# The share of Ga replaced by Al required for a given volume per atom of GaCuO2 (R-3m)

Calculations with LDA in Quantum ESPRESSO are used to find the share of Ga replaced by Al at which the volume per atom of GaCuO2 (R-3m) comes to 10.6 Å³, allowing a deviation of 0.1 Å³. Calculations can be performed only at the following settings: 0, 33.3, 66.7 and 100 %.

Starting at 66.7 %, one obtains 9.9 Å³. The result lies below the target. To establish which way to move, a second run is made at 33.3 %, yielding 10.3 Å³.

A linear estimate from the last two results places the target near 8 %. The run is therefore made at 0 %, the closest setting available, and yields 10.6 Å³. The result is thus close enough to the target, and the search is complete after three runs.

All runs discussed in this entry are summarised in the table below, in chronological order.

| share replaced (%) | volume per atom (Å³) |
|---|---|
| 66.7 | 9.9 |
| 33.3 | 10.3 |
| 0 | 10.6 |